This section seeks the pressure for which Ge (P6_3/mmc) attains a mean nearest-neighbour distance of 2.443 Å, allowing a deviation of 0.003 Å. The mean nearest-neighbour distance is calculated with PET-MAD-S 1.6 using UPET 0.3.1. Runs were possible at 0, 1.5, 3 and 4.5 GPa only, and the discussion below is confined to these settings.

At 0 GPa, the initial calculation yields a value of 2.462 Å.

At 1.5 GPa, the calculation gives 2.443 Å. This setting was selected because the preceding value was too high and because pressure usually brings the atoms closer together.

As this value is within the tolerance of the target, the search is concluded, having required two runs in total.